We look for a crystal with an ionisation energy of 3.844 eV, give or take 0.080 eV, among 12 films with (010) faces that contain sulfur. Each candidate is calculated in turn with r2SCAN in the unnamed plane-wave code.

From earlier calculations, the mean nearest-neighbour distance of each candidate is already known. The values are listed below.

| candidate | crystal structure | film | mean nearest-neighbour distance (Å) |
|---|---|---|---|
| Cd4PbS5(010) | C2/m | 5.8 Å | 2.662 |
| Li3AlGa2Se3S3(010) | Cm | 16.5 Å | 2.410 |
| ZnCd2Hg3Te3S3(010) | Cm | 13.0 Å | 2.517 |
| Ga4CdBi4S(010) | R3m | 6.6 Å | 2.630 |
| Ag2S3(010) | Fdd2 | 12.3 Å | 2.229 |
| KCSN(010) | Pbcm | 16.4 Å | 1.720 |
| YS2(010) | C2/m | 6.4 Å | 2.483 |
| SnPb4Te2S3(010) | I4mm | 6.2 Å | 2.776 |
| Mg6Se5S(010) | C2/m | 5.7 Å | 2.624 |
| SrSnS2(010) | P2_1/c | 11.7 Å | 2.680 |
| Ga10Hg5Se6S4(010) | – | 9 Å, S at the surface | 2.513 |
| InAgS2(010) | Pna2_1 | 16.3 Å | 2.470 |

In films with (010) faces that contain sulfur, as earlier results show, the ionisation energy mostly decreases as the mean nearest-neighbour distance becomes larger. This served as our guide in the search.

1. For KCSN(010), the first candidate, the calculated ionisation energy is 6.180 eV.
2. Too high, so we move to a larger mean nearest-neighbour distance. The candidate Mg6Se5S(010) has 2.624 Å and gives 4.766 eV.
3. Since the value is too high, the next choice is SnPb4Te2S3(010), with a larger mean nearest-neighbour distance of 2.776 Å. Its result is 3.855 eV.

This crystal is the one the search was after. Finding it took three runs in total.